At which thickness of a hydrogen-capped film with (001) faces does the ionisation energy of Si (diamond) come to 5.7 eV, within 0.1 eV? This is answered with PBE in VASP. Before these calculations, the structures were relaxed with r2SCAN. Runs are available only at 4.1, 5.4, 6.8 and 8.2 Å.

A first run is made at 8.2 Å. The result is 5.1 eV. Too low a result at the end of the range leaves only one direction open. The first run gave such a result. The next run therefore uses 5.4 Å. It yields 5.4 eV.

This is closer, but still short of the target. The next run goes on to 4.1 Å. It gives 5.7 eV. This meets the target of 5.7 eV within the tolerance. The search is complete.